Search over the biaxial strain in the (110) plane for a desired mean nearest-neighbour distance of Sr2TiNbO6 (P4/mmm)

We want to find the biaxial strain in the (110) plane at which Sr2TiNbO6 (P4/mmm) has a mean nearest-neighbour distance of 2.126 Å, allowing a tolerance of 0.002 Å. The calculations use PBEsol in VASP. Only the settings -1.6, -0.8, 0, +0.8 and +1.6 % were available for the runs.

At -1.6 %, the starting point, the result is 2.115 Å. With the value too low, the choice of the next setting follows from the fact that stretching a crystal usually moves its atoms apart. Accordingly, 0 % is tried next, and it yields 2.139 Å. From a straight line through the latest two values, the target falls at roughly -0.87 %. Running the nearest setting, -0.8 %, gives 2.127 Å. This lies within the tolerance, which completes the search.

All runs discussed so far are summarized in the following table, listed in the sequence in which they were carried out.

\begin{tabular}{lr}
\hline
strain (\%) & mean nearest-neighbour distance (Å) \\
\hline
-1.6 & 2.115 \\
0 & 2.139 \\
-0.8 & 2.127 \\
\hline
\end{tabular}